## A search over the pressure for a target volume per atom of Li2TaNbO6 (R3)

We seek the pressure at which Li2TaNbO6 (R3) has a volume per atom of 10.60 Å³. A deviation of 0.06 Å³ is accepted. The volume per atom is calculated with PBE, using the unnamed plane-wave code. The choice of setting is limited. A run can be made at 0, 2.5, 5, 7.5 and 10 GPa only.

The search starts at 2.5 GPa, which gives 11.16 Å³. The current value is too high. We recall that pressure lowers the volume per atom. This points to 5 GPa as the next setting, and the calculation gives 10.87 Å³. A straight line through the last two runs reaches the target at about 7.3 GPa. The nearest available setting is 7.5 GPa. It gives 10.62 Å³. This lies within the tolerance of the target, so the search ends.